In this search, the setting that changes is the pressure, and the goal is a lattice parameter a of 5.640 Å for PtSi (Pnma), within 0.006 Å. All runs use PBE in SIESTA. It helps to keep in mind that the calculations cover just 0, 4, 8 and 12 GPa, and nothing beyond these settings.

Starting at 0 GPa, the calculation returns 5.688 Å.

With the current result too high, physics offers a clear hint: pressure usually shortens the lattice parameters. Following that hint, the search moves to 4 GPa, which gives 5.638 Å. With this, the target of 5.640 Å is met within the tolerance, and no further runs are needed.